# Selecting from crystals that contain cobalt by elastic constant C44

The task is to find, among 8 crystals that contain cobalt, a crystal whose elastic constant C44 is 78.83 GPa, within 2.00 GPa. Each candidate is calculated in turn with optB88-vdW as implemented in VASP.

The mean nearest-neighbour distance of each candidate is known from earlier calculations and is listed in the following table.

```
candidate     structure  mean nearest-neighbour distance (Å)
Al3Co2            P-3m1                                 2.42
Co3W         Cu3Au type                                 2.54
FeCo3        Cu3Au type                                 2.49
Al2CoNi         Heusler                                 2.49
CoSi2          fluorite                                 2.33
Al2Co      antifluorite                                 2.44
MnAlCoSi          F-43m                                 2.44
Al2CoPt         Heusler                                 2.58
```

The choice of the next candidate follows a tendency seen in earlier results for crystals that contain cobalt, where a larger mean nearest-neighbour distance mostly goes with a higher elastic constant C44.

For Co3W, the first candidate, the elastic constant C44 comes out as 186.76 GPa. With the result above the target, we continue with CoSi2, whose mean nearest-neighbour distance is smaller at 2.33 Å. It gives 79.72 GPa. The search thus ends with this crystal, which meets the target within the tolerance.